For MnCdTe2 (R3m), the aim is to find the pressure at which the volume per atom comes to 30.877 Å³, within 0.070 Å³, using PBEsol calculations in VASP 6.6.1. Only the settings 0, 0.5, 1 and 2 GPa were available for the runs.

At 0 GPa, the first run yields 32.258 Å³. It is known that pressure lowers the volume per atom. With the present value too high, the next run therefore uses 0.5 GPa, which yields 31.896 Å³. From a straight line through the last two points, about 1.91 GPa should reach the target. Running at the nearest setting, 2 GPa, gives 30.897 Å³. The tolerance is satisfied at this point, which concludes the search.